### Strain along [010] under uniaxial stress as a means of fixing the uniaxial stress of PtRu7 (Fmm2)

The question is at which strain along [010] under uniaxial stress the uniaxial stress of PtRu7 (Fmm2) comes to 6.5 GPa to within 1.0 GPa. It is answered by calculations with PBEsol in VASP. The protocol allows calculations at -2, -1, +1 and +2 % and at no intermediate or further settings.

First setting: -1 %. Result: -6.2 GPa. At this stage the result is too low, and more stretching needs more tensile stress. Setting +2 % is therefore run next. It gives 11.5 GPa. On a linear estimate the target lies at about +1.2 %. Of the settings available, +1 % is nearest. It gives 5.9 GPa. At +1 %, with 5.9 GPa, the target is met. The search took three runs.